We look for the biaxial strain in the (001) plane at which HfSnO4 (Cmmm) has a minimum direct gap of 2.101 eV (to within 0.010 eV), using LDA in Quantum ESPRESSO. We used structures previously relaxed at the PBEsol level. Runs can be performed at 0, +1, +2 and +3 %, but not at any intermediate setting.

Starting at 0 %, we obtain 2.268 eV. Starting from an extreme setting, the first result came out too high. This leaves the settings on one side only, and the next run, with +2 %, yields 2.100 eV. This lies within the tolerance, which completes the search.